### The pressure at which CaMgTe2Se8 (I-4) reaches a desired mean nearest-neighbour distance

We look for the pressure that brings the mean nearest-neighbour distance of CaMgTe2Se8 (I-4) to 2.6620 Å, within 0.0040 Å, using PBEsol calculations in VASP. We can compute the crystal only at 0, 2, 4 and 8 GPa.

Starting at 0 GPa, we get 2.7030 Å. The current value is too high. It is known that pressure usually brings the atoms closer together, so the search shifts to 4 GPa and finds 2.6593 Å. That is within the tolerance, so the search stops here. To reach precisely 2.6620 Å, interpolation between the runs suggests a setting of about 3.75 GPa.